**Finding the thickness of a film with (110) faces that gives PbSe (rock salt) a chosen electron affinity**

Which thickness of a film with (110) faces gives PbSe (rock salt) an electron affinity of 3.72 eV, within 0.03 eV? Runs with PBE in PySCF 2.15.1 settle it. The structures used here are LDA relaxations. The available settings are 4.4, 8.7, 13.1 and 17.4 Å, and no others can be run.

The search starts at 17.4 Å, with a result of 3.82 eV. Starting at the extreme setting left a value that is too high. Every remaining setting lies on one side. The next run uses 13.1 Å and gives 3.72 eV. The result lies within the tolerance, so no further run is needed.